I ask which of 11 crystals of space group R3c has a band gap of 5.49 eV, within 0.20 eV, and calculate the band gap for one candidate at a time with PBEsol in GPAW. Before these calculations I relaxed the crystal structures with a different method, r2SCAN. I list the candidates with their mean atomic mass, which is known in advance.

| candidate | mean atomic mass (u) |
|---|---|
| Ag3AsS3 | 70.7 |
| MgSiO3 | 20.1 |
| LiNbO3 | 29.6 |
| LiNbS3 | 39.2 |
| MgTiO3 | 24.0 |
| InFeO3 | 43.7 |
| LiNbSe3 | 67.4 |
| ZnSnO3 | 46.4 |
| YGaO3 | 41.3 |
| MgHfO3 | 50.2 |
| AlGaO3 | 28.9 |

I choose candidates with the help of earlier results for crystals of space group R3c: in these, the mean atomic mass and the band gap mostly move in opposite directions, so a higher mean atomic mass points to a smaller band gap.

For AlGaO3, the first candidate, the result is 3.88 eV.

To bring the value up I take MgSiO3, whose mean atomic mass of 20.1 u is lower. It yields 5.37 eV.

So this is the crystal the search was meant to find.